At which pressure does the lattice parameter a of Li2TaNbO6 (R-3) come to 5.168 Å, to within 0.006 Å? This question is addressed through PET-OMat-S calculations carried out in UPET. Only the settings 0, 2.5, 5 and 7.5 GPa are open to calculation in the present work.

The initial run was made at 0 GPa and produced 5.223 Å. It is established that pressure usually shortens the lattice parameters. Given that the value so far is too high, the next setting to examine is 5 GPa, and its result is 5.157 Å. The target is bracketed by the runs at 0 GPa and 5 GPa. An intermediate setting, 2.5 GPa, gives 5.188 Å. The available settings do not permit a result within the tolerance. The results for 2.5 GPa and 5 GPa, which are adjacent, bracket the target of 5.168 Å without either falling inside the tolerance. The setting 5 GPa comes nearest, with 5.157 Å, and linear interpolation gives an estimate of about 4.1 GPa for the target.